Here we search for the pressure at which the volume per atom of Al4CuPt (Cmmm) equals 15.3 Å³ to within 0.1 Å³, using PBEsol in VASP. The settings we can compute are limited to 0, 3, 6, 9 and 12 GPa.

At 6 GPa, the first run gives 15.9 Å³. The value so far is too high. Since pressure lowers the volume per atom, the next setting to try is 12 GPa, which gave 15.3 Å³. This meets the target of 15.3 Å³ within the tolerance, so no further runs are needed.